Fe2SbTe (P-6m2): the strain along [0001] under uniaxial stress required for a specified Fermi velocity

The question addressed here was at which strain along [0001] under uniaxial stress the Fermi velocity of Fe2SbTe (P-6m2) would equal 3.406 ×10⁵ m/s to within 0.010 ×10⁵ m/s. It was answered with PBEsol calculations in GPAW with local orbitals. The grid of settings comprised -1.6, -0.8, 0, +0.8 and +1.6 % only.

At 0 %, the initial calculation yielded 3.356 ×10⁵ m/s. As the first result lay below the target and its dependence on the setting was not yet known, the next run was made at +0.8 %. This gave 3.294 ×10⁵ m/s. The straight line through the previous two runs crossed the target at about -0.65 %. At -0.8 %, the setting nearest to this, the value was 3.409 ×10⁵ m/s. The result met the target of 3.406 ×10⁵ m/s within the tolerance, so no further runs were made.